The task is to find which of 15 molybdenum vacancies has a defect formation energy of 5.57 eV, within 0.10 eV. The defect formation energy is calculated for one candidate at a time, with r2SCAN+D3(BJ) in VASP.

The table shows the outward shift of the neighbours for each candidate. These values were obtained in earlier calculations.

| candidate | crystal structure | defect | mean outward shift of neighbours (Å) |
|---|---|---|---|
| TaMoSe2S2 | P-6m2 | Mo vacancy, cell of 23 atoms | -0.004 |
| WMoSeS3 | P3m1 | Mo vacancy (next to 6 S), cell of 35 atoms | 0.082 |
| W2Mo2Se3S5 | P3m1 | Mo vacancy (site 2 of 2), cell of 35 atoms | 0.029 |
| Ta2Mo2Se7S | P3m1 | Mo vacancy (site 1 of 2), cell of 35 atoms | 0.060 |
| WMoTeSe3 | P3m1 | Mo vacancy (next to 3 Se and 3 Te), cell of 35 atoms | -0.029 |
| MoSe2 | P6_3/mmc | Mo vacancy, cell of 23 atoms | -0.038 |
| ReMo3S8 | Pmm2 | Mo vacancy (site 3 of 3), cell of 23 atoms | -0.002 |
| NbWMo2Se8 | Pmm2 | Mo vacancy (site 1 of 2), cell of 23 atoms | -0.005 |
| Mo2TeSeS2 | P3m1 | Mo vacancy (next to 3 S and 3 Se), cell of 23 atoms | 0.003 |
| TaMoS4 | P-6m2 | Mo vacancy, cell of 23 atoms | 0.059 |
| WMo3Se4S4 | P3m1 | Mo vacancy (site 1 of 3), cell of 35 atoms | 0.038 |
| MoSeS | P-3m1 | Mo vacancy (next to 6 Se), cell of 35 atoms | -0.027 |
| Mo2TeSe3 | P3m1 | Mo vacancy (next to 3 Se and 3 Te), cell of 23 atoms | -0.063 |
| WMoS4 | P-6m2 | Mo vacancy, cell of 23 atoms | 0.003 |
| W2Mo2Se7S | Pm | Mo vacancy (next to 6 Se), cell of 23 atoms | 0.001 |

The choice of candidates is guided by earlier results. For molybdenum vacancies, those with a larger outward shift of the neighbours mostly have a higher defect formation energy. The Mo vacancy in WMoTeSe3 is calculated first. It gives 4.15 eV. The value is below the target. The next candidate should have a larger outward shift of the neighbours. The Mo vacancy in W2Mo2Se3S5 has 0.029 Å, and it gives 6.07 eV. This result is too high. A crystal with a smaller outward shift of the neighbours is therefore next. This is the Mo vacancy in Mo2TeSeS2, with an outward shift of the neighbours of 0.003 Å. It gives 5.95 eV. The result is too high. So the search turns to a smaller outward shift of the neighbours. The choice is the Mo vacancy in NbWMo2Se8, at -0.005 Å. Its result is 5.61 eV. The target of 5.57 eV is reached within the tolerance. This crystal is the answer, found after four runs.